## Adjustment of strain along [1-100] under uniaxial stress to reach a prescribed volume per atom for HfB2 (P6/mmm)

For HfB2 (P6/mmm), the strain along [1-100] under uniaxial stress giving a volume per atom of 9.93 Å³ within 0.01 Å³ is located with r2SCAN calculations in VASP. Results can be obtained at 0, +1, +2 and +3 % and at no intermediate or additional settings.

A first run is made at 0 %, giving 9.86 Å³. It is known that stretching a crystal usually gives it more volume. With the current value too low, +1 % was therefore chosen next, and 9.93 Å³ was obtained. With this, 9.93 Å³ is matched within the tolerance after two runs, and the search is closed.